### Finding the biaxial strain in the (0001) plane that gives Ru4Si3Ge (R3) the wanted volume per atom

We want to find the biaxial strain in the (0001) plane that brings the volume per atom of Ru4Si3Ge (R3) to 13.669 Å³, within 0.040 Å³. The volume per atom is calculated with r2SCAN, using VASP. Only the settings -1.5, 0, +1.5 and +3 % can be used for the calculations.

At +3 %, the first calculation gives 13.955 Å³. With the result too high, the choice of the next setting follows from the fact that stretching a crystal usually gives it more volume. Running +1.5 % gives 13.658 Å³. That result is close enough to 13.669 Å³, and the search stops. Interpolation between the runs puts the exact value of 13.669 Å³ at about +1.56 %.